Biaxial strain in the (0001) plane required for a given mean nearest-neighbour distance of Ga3InSe2S2 (P3m1)

At which biaxial strain in the (0001) plane does Ga3InSe2S2 (P3m1) attain a mean nearest-neighbour distance of 2.485 Å, within 0.001 Å? The question was addressed by a series of optB88-vdW calculations in SIESTA. The runs are restricted to the settings -2.25, -1.5, -0.75 and 0 %.

Starting at 0 % gave 2.499 Å.

As the result is too high and stretching a crystal usually moves its atoms apart, the search was moved accordingly. With -0.75 %, 2.492 Å was obtained.

A linear estimate from the last two results places the target near -1.50 %. The closest available setting is -1.5 %, which gave 2.485 Å.

This lies within the tolerance, and the search was completed.

For reference, the runs described above are tabulated below in order of execution.

| strain (%) | mean nearest-neighbour distance (Å) |
|---|---|
| 0 | 2.499 |
| -0.75 | 2.492 |
| -1.5 | 2.485 |